I wanted to find the pressure at which NaMgAs (P4/nmm) has a lattice parameter c of 7.0824 Å, give or take 0.0060 Å, and used PBEsol in VASP to get there. Keep in mind that I can only compute at 0, 0.5, 1 and 2 GPa.

My first run was at 0 GPa, which gives 7.1190 Å. The result so far is too high, and pressure usually shortens the lattice parameters. That points to 1 GPa, and the run there gave 7.0568 Å.

From a linear estimate on the last two runs, the target should be at about 0.59 GPa. I went with 0.5 GPa, the nearest option, and it gives 7.0864 Å. That is within the tolerance, so I stopped there.